Which of 8 crystals that contain gallium has a Young's modulus of 167.05 GPa, within 5.00 GPa? We calculate the Young's modulus one candidate at a time with BEEF-vdW in VASP.

The table lists the volume per atom for every candidate, taken from previous calculations.

```
candidate          structure  volume per atom (Å³)
GaFeCo2              Heusler                 11.78
Zn3GaN4                P-43m                 12.33
GaBAsP                   R3m                 17.51
AlGaIn2Sb4             P-4m2                 33.90
AlGaIr2               P4/mmm                 14.08
Y3GaO                  Pm-3m                 20.97
YGaO3       cubic perovskite                 11.35
LuGaO3      cubic perovskite                 11.26
```

For crystals that contain gallium, a lower Young's modulus has mostly been found together with a larger volume per atom, and the selection relies on this.

Starting with LuGaO3, we obtain a Young's modulus of 249.99 GPa. The value is too high. Next comes Y3GaO, with a larger volume per atom of 20.97 Å³, giving 119.61 GPa. Drawing a straight line through the last two results suggests a volume per atom near 17.44 Å³. The nearest remaining candidate is GaBAsP (17.51 Å³), giving 167.46 GPa. This crystal meets the target of 167.05 GPa within the tolerance, so the search stops here.